Aim: find which of 14 crystals of space group Imm2 has a bulk modulus of 36 GPa, within 6 GPa. The bulk modulus is calculated with MACE-MPA-0+D3(BJ) in MACE 0.3.16, one candidate at a time. The mean nearest-neighbour distance of every candidate is known from earlier calculations:

```
candidate     mean nearest-neighbour distance (Å)
SrSc2TiO6                                    1.98
Al3In2As4P                                   2.47
Al3As2P                                      2.39
BaSc2TiO6                                    2.00
SiGe2SnO8                                    1.85
HfTiSn2O8                                    2.01
Al2GaAsP2                                    2.37
Zn4CdTeSe4                                   2.50
GaIn4As5                                     2.58
ZnBe6CdO8                                    1.66
In2BP3                                       2.17
MgHg4Te5                                     2.81
MgAl2Ga2CdO8                                 1.96
W2TeS3                                       2.46
```

Among crystals of space group Imm2, a larger mean nearest-neighbour distance mostly goes with a lower bulk modulus, according to earlier results. We use this to choose the next candidate. First candidate: HfTiSn2O8. Its bulk modulus comes out at 196 GPa. Above the target. Next candidate: MgHg4Te5, with a larger mean nearest-neighbour distance of 2.81 Å. Result: 39 GPa. This crystal is the one sought. The search ends.